The question is which of 10 crystals of four elements has a formation energy of −0.386 eV/atom, within 0.030 eV/atom. I calculate the formation energy with r2SCAN in VASP 6.6.1, one candidate at a time.

I start from the mean atomic mass, which is available for all candidates:

```
candidate          mean atomic mass (u)
Cu2HgSnS4 (I-42m)                 71.83
KLaSn2O6 (Fm-3m)                  51.14
GeSn4PbS6 (C2/m)                  78.92
Al2GaSb2P (Imm2)                  66.36
Ta2Nb3V2C7 (R3m)                  59.04
Al6Ni3PtRu2 (Cm)                  61.27
InAgAu2Sn4 (P2/m)                136.43
Ni6Sn2BiSb (Pmm2)                 92.03
HfPtTe2Se2 (P2/m)                131.12
Pb4TeSeS2 (P2/m)                 137.44
```

I picked the candidate using earlier results for crystals of four elements, where the formation energy is mostly higher when the mean atomic mass is higher.

Starting with Al6Ni3PtRu2, I obtain a formation energy of −0.801 eV/atom.

Below the target, so next comes GeSn4PbS6, whose mean atomic mass is higher at 78.92 u. It gives −0.397 eV/atom.

GeSn4PbS6 meets the target with −0.397 eV/atom, after two runs.